The thickness of a film with (11-20) faces at which Mg4Se3S (P-6m2) attains a given electron affinity

The question is at which thickness of a film with (11-20) faces the electron affinity of Mg4Se3S (P-6m2) reaches 2.821 eV, within 0.007 eV. Calculations with r2SCAN in VASP answer it. No settings other than 4.5, 6.7, 8.9 and 11.1 Å were accessible to the calculations.

A first calculation at 11.1 Å gives 2.751 eV. The value from the first run, made at an extreme setting, lies below the target. With the search thus confined to one side, 8.9 Å follows and gives 2.806 eV. The last step went the right way but not far enough, so the next run is at 6.7 Å. It gives 2.823 eV. This lies within the tolerance, and the search ends after three runs.

In order of execution, the runs are as follows.

| thickness (Å) | electron affinity (eV) |
|---|---|
| 11.1 | 2.751 |
| 8.9 | 2.806 |
| 6.7 | 2.823 |